We sought, among 13 crystals of space group Cm, a crystal with a minimum direct gap of 1.532 eV, within 0.100 eV. The minimum direct gap was calculated for one candidate at a time with HSEsol in the unnamed code. All calculations used structures that had been relaxed beforehand with PBEsol. The following table gives the known mean atomic mass for every candidate.

| candidate | mean atomic mass (u) |
|---|---|
| Sc2In2BN5 | 40.04 |
| Al2InAsP2 | 50.94 |
| Mg3HgTeS3 | 62.16 |
| AlIn4Sb2P3 | 82.27 |
| Al2InSb2As | 81.20 |
| GaInO3 | 46.51 |
| NaLi2Sc3N3Cl3 | 26.68 |
| AlGaO3 | 28.94 |
| ScGa2In3N6 | 51.08 |
| ScIn2BN4 | 42.68 |
| Ga2InBN4 | 40.14 |
| Y2ScBN4 | 36.20 |
| Sc2GaIn2N5 | 45.93 |

Among crystals of space group Cm, a higher mean atomic mass has in earlier results mostly gone with a smaller minimum direct gap. The selection of candidates was guided accordingly.

Starting with Sc2In2BN5, the calculated minimum direct gap is 1.823 eV.

As the result exceeds the target, we turned to ScIn2BN4, whose mean atomic mass is higher (42.68 u). The calculated value is 1.524 eV.

This crystal is therefore the one sought, and the search ends here.